Searching crystals that contain phosphorus for a target formation energy

The task is to find, among 14 crystals that contain phosphorus, a crystal with a formation energy of -0.32 eV/atom, within 0.01 eV/atom. Each candidate is calculated in turn with PBEsol+D3(BJ) in SIESTA 5.4.2. The table below lists the mean nearest-neighbour distance for every candidate, taken from earlier calculations.

| candidate | structure | mean nearest-neighbour distance (Å) |
|---|---|---|
| Al5As4P | R3m | 2.42 |
| Ga5As2P3 | R3m | 2.37 |
| Al3P2N | P3m1 | 2.13 |
| Al4SbAs2P | Amm2 | 2.43 |
| Ga7Sb4P3 | Imm2 | 2.49 |
| AlIn2P3 | P3m1 | 2.44 |
| Ga2InP3 | Imm2 | 2.38 |
| In7As3P4 | Cm | 2.55 |
| Ga4SbAsP2 | R3m | 2.40 |
| Al5As2P3 | R3m | 2.38 |
| Ga4Sb2AsP | Pm | 2.45 |
| Al7Sb4P3 | Imm2 | 2.50 |
| In5As2P3 | R3m | 2.56 |
| Al5As2P3 | I-4m2 | 2.39 |

For crystals that contain phosphorus, earlier results suggest a simple guide: a larger mean nearest-neighbour distance usually comes with a higher formation energy.

1. First up is Ga4Sb2AsP. Its formation energy is -0.17 eV/atom.
2. We need to come down, so we try a smaller mean nearest-neighbour distance: Ga5As2P3 at 2.37 Å, which gives -0.32 eV/atom.

That lies close enough to -0.32 eV/atom, so this is the crystal the search was meant to find.